Searching crystals of two elements for a target minimum direct gap

We want to find, among 11 crystals of two elements, one with a minimum direct gap of 4.441 eV, give or take 0.100 eV. Candidates are calculated one after another with HSE06@PBE in GPAW. The geometries used here come from an earlier relaxation with PBEsol. The following table lists the candidates together with their mean atomic mass, known beforehand.

```
candidate  structure  mean atomic mass (u)
In2O3          P-3m1                  55.5
MgBr2       P6_3/mmc                  61.4
SrS2          I4/mcm                  50.6
AlH3            Pnnm                   7.5
Te4Se5            P1                 100.6
RbO         P6_3/mmc                  50.7
AlSb        wurtzite                  74.4
ZrS2          Pca2_1                  51.8
KBr        CsCl type                  59.5
Ga2Te5          I4/m                 111.1
SrH2            Pnma                  29.9
```

Previous results for crystals of two elements point to a trend: a higher mean atomic mass mostly comes with a smaller minimum direct gap. The search follows this trend.

Starting with ZrS2, the result is 2.203 eV. Too low, then, so we look for a lower mean atomic mass and pick AlH3 (7.5 u). The result is 4.452 eV. The result meets the target of 4.441 eV, so this is the crystal we wanted.